For CsSnI3 (cubic perovskite), which share of I replaced by Br gives a formation energy of -1.2505 eV/atom, within 0.0100 eV/atom? Each run is an rSCAN calculation in VASP. The set of possible settings is fixed. It consists of 0, 33.3, 66.7 and 100 %.

Start at 0 %. Result: -1.1548 eV/atom.

The first run used a setting at one end of the range. Its result was too high. Only settings on one side remain. The next run uses 66.7 % and gives -1.3345 eV/atom.

By a linear estimate the target lies near 36 %. The nearest setting available is 33.3 %. Result: -1.2443 eV/atom.

This lies within the tolerance. The search ends.

The runs described so far are listed below in order.

```
share replaced (%)	formation energy (eV/atom)
0	-1.1548
66.7	-1.3345
33.3	-1.2443
```